Finding a crystal with a chosen maximum zone-centre phonon frequency without LO shift among crystals that contain zinc

The maximum zone-centre phonon frequency without LO shift of 13 crystals that contain zinc is to be calculated with r2SCAN in the unnamed code, one candidate at a time, until one meets 592.1 cm⁻¹ within 20.0 cm⁻¹. Values of the mean nearest-neighbour distance from earlier calculations are available for all candidates and appear in the table that follows.

| candidate | structure | mean nearest-neighbour distance (Å) |
|---|---|---|
| Zn3CdS4 | P-4m2 | 2.3648 |
| MgZnGe2O6 | R3 | 1.8948 |
| ZnMoO4 | I4_1/a | 1.8267 |
| TiZnCuAgS4 | I-4 | 2.3254 |
| ZnCu2GeS4 | I-4 | 2.2738 |
| ZnCdHgS3 | Imm2 | 2.4500 |
| HfZn2SnO6 | R3 | 1.9970 |
| Mg6Zn2GaN | P4/mmm | 2.4071 |
| Zn4BeSe5 | I-4 | 2.3479 |
| ZnAl | P4/mmm | 2.6169 |
| BaZn2As2 | I4/mmm | 2.7401 |
| Zn2CdO3 | P3m1 | 1.9926 |
| Zn3SeS2 | P3m1 | 2.3564 |

Since earlier results for crystals that contain zinc show a larger mean nearest-neighbour distance mostly accompanying a lower maximum zone-centre phonon frequency without LO shift, the search among them relied on this tendency.

Starting with ZnCu2GeS4, the calculated maximum zone-centre phonon frequency without LO shift is 367.0 cm⁻¹. Since the result lies below the target, we turn to a crystal with a smaller mean nearest-neighbour distance, namely Zn2CdO3 (1.9926 Å), which yields 581.6 cm⁻¹. This crystal therefore meets the target of 592.1 cm⁻¹, which completes the search after two runs.